The aim is to find the biaxial strain in the (0001) plane at which Ba3Ta2CdO9 (P-3m1) has a minimum direct gap of 3.615 eV, to within 0.009 eV. Each trial setting is calculated with PBE using CP2K. Runs are available at -0.75, 0, +0.75 and +1.5 % and at no other settings.

We begin at +1.5 % and obtain 3.494 eV. With the starting setting at the edge of what is available and its result below the target, the search can only proceed in one direction. It moves to +0.75 %, where the calculation returns 3.559 eV. Fitting a straight line through the last two runs, we expect the target near +0.10 %. The closest setting available is 0 %, and there the result is 3.619 eV. This is within the tolerance, so the search is complete.